At what thickness of a film with (11-20) faces is the mean nearest-neighbour distance of ZrNbCN (P3m1) equal to 2.14 Å, within 0.01 Å? We answer with PET-OMAD-S runs in UPET. We may compute the crystal at 4.7, 6.2, 7.8 and 9.4 Å and at no other setting.

We begin at 7.8 Å and obtain 2.12 Å.

This is too low, and one run cannot show which way to go, so a second run is made at 9.4 Å. It gives 2.14 Å.

This lies within the tolerance, so the search ends after two runs.